### Determination of the biaxial strain in the (001) plane at which In4Se3S3 (P2/m) attains a specified volume per atom

The aim is to find the biaxial strain in the (001) plane at which In4Se3S3 (P2/m) has a volume per atom of 24.6 Å³, to within 0.1 Å³. Calculations were performed with PBE+D3(BJ) using the unnamed plane-wave code. Calculations are available only at the following settings: -3, -1.5, 0, +1.5 and +3 %.

The search begins at +3 %, where the result is 25.0 Å³.

As stretching a crystal usually gives it more volume, and the value obtained so far was too high, the search continued with +1.5 %. The result was 24.6 Å³.

This is within the tolerance, and the search ends here.